We looked for a crystal among 10 films that contain carbon whose surface energy is 2.01 J/m², with a tolerance of 0.07 J/m². Each candidate was calculated in turn with r2SCAN+D3(BJ) in the unnamed code. Here are the mean nearest-neighbour distances of all the candidates, as found in earlier calculations.

```
candidate        crystal structure    film  mean nearest-neighbour distance (Å)
CO2(001)                  P4_12_12   4.2 Å                                1.286
TaNbC2(110)                 P4/mmm   8.9 Å                                2.132
Mg3RuC4(100)                  Immm   5.1 Å                                1.778
CdCN2(11-20)                  R-3m   5.3 Å                                1.469
HfTaNbC3(010)                 Imm2   4.5 Å                                2.165
TiV2C2(11-20)                 R-3m   5.9 Å                                1.952
ZnCN2(110)                   I-42d   9.3 Å                                1.392
RbSrCO3F(11-20)              P-6m2  10.5 Å                                1.839
SiC(100)                      C2/m  19.9 Å                                1.734
Ag2CO3(001)                 P2_1/m  14.8 Å                                1.578
```

Among films that contain carbon, earlier results show that a higher surface energy is mostly found where the mean nearest-neighbour distance is larger. This guided our choice.

1. The first candidate is RbSrCO3F(11-20), and its surface energy comes out as 0.60 J/m².
2. This is lower than we want, so we went to HfTaNbC3(010), whose mean nearest-neighbour distance of 2.165 Å is larger. We get 2.23 J/m².
3. A linear estimate based on the last two results gives a mean nearest-neighbour distance of about 2.121 Å. Of the remaining crystals, TaNbC2(110) is closest at 2.132 Å, and its result is 2.06 J/m².

So this is the crystal we were looking for.